To establish the share of Zn replaced by Cd that gives MgZn3O4 (Pm) a formation energy of -1.9625 eV/atom (tolerance 0.0200 eV/atom), a series of r2SCAN calculations was performed with VASP. Runs are available at 0, 16.7, 50, 83.3 and 100 % and at no other settings.

We began at 16.7 %, which yielded -1.8898 eV/atom.
The result lies above the target. To establish the trend, a second point was calculated at 0 %, giving -1.9678 eV/atom.
With this value inside the tolerance, the search was concluded.
An interpolation between the runs indicates that -1.9625 eV/atom itself would be obtained at roughly 1.1 %.